At what thickness of a film with (10-10) faces does Al3Cu2 (P-3m1) get a surface energy of 1.453 J/m², within 0.005 J/m²? Calculations with PBE in Quantum ESPRESSO answer that. Settings other than 3.6, 7.2, 10.8 and 14.4 Å could not be run, so only those values are covered.

First try: 14.4 Å, which gives 1.365 J/m². With the first run at the end of the range already too low, the search could only move one way. Running 10.8 Å gave 1.369 J/m². Since the change was in the right direction but too small, 7.2 Å comes next, with 1.393 J/m². That moved the right way but not far enough, so the next run is at 3.6 Å, further on. It gives 1.455 J/m². That is within tolerance of the target, so the search stops here.